### Finding a set mean nearest-neighbour distance among crystals that contain antimony

The question is which of 13 crystals that contain antimony reaches a mean nearest-neighbour distance of 2.015 Å, within 0.050 Å. Each candidate is calculated in turn, with PBEsol in Quantum ESPRESSO 7.5. The candidates, with their known mean atomic mass:

| candidate | mean atomic mass (u) |
|---|---|
| AlGaIn4Sb6 (P3m1) | 107.2 |
| Hf2TlSbO6 (Amm2) | 77.9 |
| Cs4Ca4SbAs2P (I4mm) | 82.9 |
| TiIrSb (half-Heusler) | 120.6 |
| Li2NbSbO6 (Amm2) | 32.5 |
| Co3Cu3Sb2 (P4mm) | 76.4 |
| SrAl2InSb (P3m1) | 75.6 |
| GaIn3Sb2As2 (Cm) | 100.9 |
| AlSbP2 (P-4m2) | 52.7 |
| La2Sb (I4/mmm) | 133.2 |
| AlIn2Sb2As (P3m1) | 95.8 |
| In2Au3Sb (C2/m) | 157.1 |
| Ga4Sb3As (P3m1) | 89.9 |

The choice uses a trend seen before in crystals that contain antimony. Crystals of this kind with a higher mean atomic mass mostly have a larger mean nearest-neighbour distance.

Run 1 is for GaIn3Sb2As2. It gives 2.596 Å.

The result is too high. Next is a crystal with a lower mean atomic mass: AlSbP2, with 52.7 u. It gives 2.447 Å.

Too high. So the next candidate has a lower mean atomic mass. This is Li2NbSbO6, at 32.5 u. Result: 1.901 Å.

Result: no match found. The target was 2.015 Å. The search rule and the completed runs place the expected mean atomic mass between 32.5 u and 52.7 u. None of the remaining candidates falls in that interval. Closest value: 1.901 Å, for Li2NbSbO6.